**Finding the biaxial strain in the (001) plane at which V2WO8 (Cmm2) reaches a wanted density**

For V2WO8 (Cmm2), we ask which biaxial strain in the (001) plane gives a density of 4.927 g/cm³, with a tolerance of 0.004 g/cm³, and answer it with PBEsol runs in VASP. Runs can be performed at -1, -0.5, 0, +0.5 and +1 %, but not at any intermediate setting.

A first run at +1 % gives 4.854 g/cm³. The result so far is too low. Since stretching a crystal usually lowers its density, we move to 0 %, which gives 4.903 g/cm³. By a linear estimate the target lies near -0.49 %. The nearest setting we can use is -0.5 %, which gives 4.925 g/cm³. The result falls within the tolerance, and no further runs are needed.